The biaxial strain in the (001) plane at which MgZn4CdO6 (P2/m) reaches a target mean nearest-neighbour distance

We sought the biaxial strain in the (001) plane at which the mean nearest-neighbour distance of MgZn4CdO6 (P2/m) reaches 2.148 Å, within 0.001 Å, using r2SCAN calculations in VASP 6.6.1. Calculations are available only at -1.6, -0.8, 0, +0.8 and +1.6 %.

The first run, at 0 %, gave 2.136 Å. So far the result is too low. It is known that stretching a crystal usually moves its atoms apart. The search therefore moves to +1.6 %. There the value is 2.149 Å. With 2.149 Å at +1.6 %, the target was reached.